### Which of the crystals that contain selenium has the wanted band gap

The task is to find a crystal with a band gap of 1.628 eV, within 0.050 eV, among 8 crystals that contain selenium. Calculations run one by one with B3LYP in VASP. Before these calculations, the geometries were relaxed with PBEsol. Candidates and their known mean atomic mass:

| candidate | structure | mean atomic mass (u) |
|---|---|---|
| MgScSe2I | P2/m | 70.82 |
| Mg3Te2Se | I-4m2 | 67.85 |
| Zn2SeS | R3m | 60.45 |
| Pb5SeS4 | I-4m2 | 124.32 |
| RuSe2 | Pnnm | 86.34 |
| CdSe | wurtzite | 95.69 |
| Sb2Se5 | P2_1/c | 91.20 |
| Cd3Te2Se | I-4m2 | 111.90 |

For crystals that contain selenium, earlier results link mean atomic mass and band gap. A higher mean atomic mass mostly means a smaller band gap. The next candidate is chosen on that basis.

The search starts with MgScSe2I, which gives 2.367 eV. Too high. So the next pick has a higher mean atomic mass. Sb2Se5, with 91.20 u, gives 1.640 eV. This is the crystal the search was for. The search ends.